The aim here is to find the share of P replaced by Ge at which the distance to the site's neighbours of AlInP2 (P-4m2) reaches 2.503 Å, within 0.004 Å. This is done with calculations using PET-OMAD-S in UPET. It should be kept in mind that runs are possible only at 0, 6.25, 12.5 and 25 %.

A first run is made at 25 %, and it gives 2.547 Å. Since the first result was too high and it came from the setting at the very end of the range, the search had to move in the only direction left. This led to 6.25 %, which gave 2.494 Å.

Since the target falls between the values at 6.25 % and 25 %, a run is made at 12.5 %, which lies in between. This gives 2.505 Å. With this value inside the tolerance, the search is finished. Interpolation between the runs gives about 11.36 % as the setting for exactly 2.503 Å.